Here we search 14 crystals of four elements for one with an effective electron mass of 0.354 mₑ, accepting a deviation of 0.020 mₑ. The calculations, made one candidate at a time, use PBEsol in VASP. For each candidate, the minimum direct gap is known from earlier calculations and is shown below.

| candidate | structure | minimum direct gap (eV) |
|---|---|---|
| MgZnTl2H6 | Fm-3m | 0.8 |
| Sr2Ga2HgO6 | R-3m | 0.6 |
| Li14P2N6O3 | P-3 | 4.0 |
| Ga2InB2N5 | I-4m2 | 1.6 |
| ZrHfPb2O6 | R3m | 3.0 |
| Al2Ga3As2P3 | R3m | 1.2 |
| KLaZnH6 | P3m1 | 1.5 |
| SrAl2B2O7 | R32 | 4.7 |
| RbLaSn2O6 | I-42m | 1.5 |
| Ca2AlSbO6 | Fm-3m | 2.7 |
| Ag2HIO | Pnma | 1.4 |
| MgCd3Sn2O8 | Pm | 0.9 |
| CsAuC2N2 | R-3 | 3.4 |
| K2Al2Sb2O7 | P-3m1 | 3.5 |

Within crystals of four elements, earlier results show that the effective electron mass is mostly larger when the minimum direct gap is larger. This observation guides the choice that follows.

Our starting candidate is Ga2InB2N5, whose effective electron mass is found to be 0.275 mₑ. Since the value is too low, the next candidate should have a larger minimum direct gap. We take Ca2AlSbO6 (2.7 eV) and find 0.331 mₑ. A linear estimate from the last two results suggests a minimum direct gap of roughly 3.2 eV. Among those left, CsAuC2N2 is the nearest, at 3.4 eV. Its result is 0.768 mₑ. The last two results define a straight line, which reaches the target at a minimum direct gap of approximately 2.7 eV. The remaining candidate nearest to this is ZrHfPb2O6, with 3.0 eV, and it gives 0.346 mₑ. With this result we have found the crystal we were looking for, and no further candidates need to be examined.